The question addressed is which of 8 crystals of the NiAs type has a Young's modulus of 109.2 GPa, within 3.0 GPa. The Young's modulus is calculated one candidate at a time with PBE+D3(BJ) in CP2K.

The following table lists the volume per atom of the candidates, taken from earlier calculations.

| candidate | volume per atom (Å³) |
|---|---|
| BiSb | 32.20 |
| AlAs | 17.92 |
| CdSe | 23.09 |
| InP | 20.93 |
| AlN | 8.38 |
| InSn | 29.13 |
| AuSn | 23.13 |
| CdS | 20.60 |

In choosing candidates, use is made of earlier results for crystals of the NiAs type, in which a lower Young's modulus was mostly found where the volume per atom was larger. A first calculation was made for AlN, giving 466.3 GPa. That is too high, so the next candidate should have a larger volume per atom: InSn, with a volume per atom of 29.13 Å³. It gives 22.6 GPa. Drawing a straight line through the last two results gives a volume per atom of about 25.08 Å³ for the target. Among those left, AuSn (23.13 Å³) is nearest, and it yielded 61.0 GPa. A straight line through the last two results puts the target at a volume per atom of about 15.60 Å³. Of the remaining candidates, AlAs comes nearest (17.92 Å³), and it gave 105.1 GPa. At this stage the search is considered complete, with no crystal found. The results so far, read together with the search rule, point to a volume per atom between 8.38 Å³ and 17.92 Å³. No untried candidate is located in that range. Of all the results, the one for AlAs came closest, at 105.1 GPa. The total effort amounted to four runs.